The target is a volume per atom of 14.124 Å³ for TiSi2SnC2 (P3m1), within 0.030 Å³. I varied the pressure and calculated each setting with PBEsol in VASP. The runs are limited to 0, 2, 4 and 8 GPa.

At 4 GPa, the first result is 13.762 Å³.

The current value is too low. The relevant fact here is that pressure lowers the volume per atom. Following it, the next setting is 0 GPa. That run gives 14.133 Å³.

That result meets the target within the tolerance. No further runs are needed.